### The Young's modulus of crystals that contain lead and the search for a target value

The question is which of 12 crystals that contain lead reaches a Young's modulus of 194.0 GPa, with a tolerance of 7.0 GPa. PET-OMAD-S calculations in UPET 0.3.1 test one candidate at a time. Each candidate's mean nearest-neighbour distance is known from earlier calculations and appears in the following table.

```
candidate           structure  mean nearest-neighbour distance (Å)
YPb3S4                  Pm-3m                               2.8999
Si3Ge3PbC                Pmm2                               2.1840
CdPb2Te3                P-3m1                               3.1130
SrPbF4                 P4/mmm                               2.5107
CsPbICl2               P4/mmm                               3.1109
ZnPbTe2                  R-3m                               2.9476
Si4GeSnPbC5                Cm                               2.0028
CsPbBr2Cl              P4/mmm                               3.1087
PbZrO3       cubic perovskite                               2.2413
CdPbSe2                  R-3m                               2.8842
Mg2Pb            antifluorite                               2.9559
Pb4Se3S                  Imma                               2.9909
```

For crystals that contain lead, earlier results show that the Young's modulus is mostly lower when the mean nearest-neighbour distance is larger, so the next candidate is chosen with that in mind.

Mg2Pb comes first. Its Young's modulus is 62.5 GPa. Too low, so the search moves to a smaller mean nearest-neighbour distance. Si4GeSnPbC5, at 2.0028 Å, gives 199.0 GPa. This crystal meets the target within the tolerance, which ends the search.